This section searches 16 crystals that contain phosphorus for an effective electron mass of 0.10 mₑ within 0.02 mₑ, calculating one candidate after another with AK13 in VASP. Crystal structures were relaxed beforehand with r2SCAN. The table lists the band gap of each candidate as obtained in earlier calculations.

```
candidate             band gap (eV)
MgPbAsP (I2_12_12_1)          0.909
B7Sb2As2P3 (R3m)              0.861
CsCd4P3 (P4/mmm)              1.103
Ga3B2P5 (R3m)                 1.163
CsBe4P3 (P4/mmm)              1.351
Zn2SiGeP4 (I-4)               1.907
Al7Sb2As2P3 (R3m)             1.434
MgZnSiGeP4 (I-4)              2.152
ScPO4 (Cmmm)                  2.200
In2AsP (I-42d)                1.122
AlIn2Sb2P (P3m1)              0.302
NbRuP (half-Heusler)          0.419
AlGa3InP5 (R3m)               2.043
MgSiAsP (I2_12_12_1)          2.477
Mg2SiGeP4 (I-4)               2.341
MgSnAsP (I2_12_12_1)          1.987
```

Rule from earlier results, limited to crystals that contain phosphorus: a larger band gap mostly goes with a larger effective electron mass. This rule guides the choice.

1. Run 1: B7Sb2As2P3, 0.38 mₑ.
2. The value is above the target, which calls for a smaller band gap. AlIn2Sb2P, at 0.302 eV, gives 0.08 mₑ.

This is the crystal sought. The search is complete after two runs.